Target density of PbTiO3 (P4mm): search over pressure

The density of PbTiO3 (P4mm) is to reach 8.641 g/cm³, within 0.080 g/cm³, by choice of the pressure. Runs use PBE in Quantum ESPRESSO 7.5. Runs are possible only at the following settings: 0, 4, 8 and 16 GPa.

A first run at 0 GPa yields 7.146 g/cm³. So far the result is too low, and because pressure raises the density, the search moves to 8 GPa: 8.260 g/cm³. The change was in the right direction but insufficient, so 16 GPa is next: 8.670 g/cm³. This is within the tolerance. The search is complete after three runs.